Calculations with MACE-MPA-0+D3(BJ) in MACE are used to find a suitable share of Bi replaced by Sb for LaPtBi (half-Heusler). The target is a maximum zone-centre vibration frequency of 148.6 cm⁻¹. The tolerance is 0.2 cm⁻¹. Only the settings 0, 25, 50, 75 and 100 % are available for runs.

A first calculation is made at 75 %. It returns 149.3 cm⁻¹. Since the value is too high, the setting has to change. Which way to change it is unknown after one run. The run at 25 % gives 145.7 cm⁻¹. Since the target lies between the values at 25 % and 75 %, the search narrows to that range. The next setting is 50 %. It gives 148.7 cm⁻¹. The result is close enough to the target. The search finishes after three runs. The exact target of 148.6 cm⁻¹ corresponds to about 49.2 %, interpolated from the runs.

The table that follows gives all runs in the sequence in which they were carried out.

| share replaced (%) | max. vibration at Γ (cm⁻¹) |
|---|---|
| 75 | 149.3 |
| 25 | 145.7 |
| 50 | 148.7 |